To find the biaxial strain in the (0001) plane at which AlGa3O6 (R3) attains a volume per atom of 10.194 Å³, within 0.020 Å³, we performed a series of GFN1-xTB calculations with tblite. Since runs are possible only at -1, 0, +1 and +2 %, the answer is restricted to these values.

We began at 0 %, where the calculation yields 10.330 Å³. It is known that stretching a crystal usually gives it more volume. As the current result was too high, this pointed to -1 % as the next setting, and the run there gave 10.197 Å³. The result is thus within the tolerance, and the search concluded after two runs in total.